Looking through point defects in crystals that contain molybdenum for a target change in volume per atom

To find, among 10 point defects in crystals that contain molybdenum, the one with a change in volume per atom of 10.8 %, within 0.2 %, I calculated the candidates one by one using PBE+D3(BJ) in GPAW. Each candidate's distance to the site's neighbours was already available from earlier calculations, and the table below lists them.

| candidate | crystal structure | defect | mean distance to neighbours (Å) |
|---|---|---|---|
| NbMoSe3S | P3m1 | 16.7% Ta | 2.519 |
| MoS2 | P6_3/mmc | 25% I | 2.839 |
| MoSnSe2S2 | P3m1 | Sb-doped, cell of 24 atoms | 2.761 |
| WMo3S8 | Pmm2 | Re-doped, cell of 24 atoms | 2.395 |
| Mo2TeSe3 | P3m1 | 16.7% Cl | 2.571 |
| MoSnS4 | P-6m2 | Cu-doped, cell of 24 atoms | 2.426 |
| TiMoSe4 | P-6m2 | 6.25% As | 2.543 |
| Ta2Mo2TeS7 | Cm | 14.3% As | 2.668 |
| TiMoS4 | P-6m2 | I-doped, cell of 24 atoms | 2.746 |
| W3MoTe4Se4 | Pmm2 | As-doped, cell of 24 atoms | 2.538 |

Among point defects in crystals that contain molybdenum, a larger distance to the site's neighbours has mostly gone with a larger change in volume per atom in earlier results, which helped decide which candidate to try.

For NbMoSe3S with 16.7% Ta, the first one I calculated, the result was 0.1 %. To bring the value up, the next candidate needed a larger distance to the site's neighbours, so I took MoS2 with 25% I (2.839 Å), which gave 10.7 %. This is therefore the crystal the search was meant to find, reached after two runs.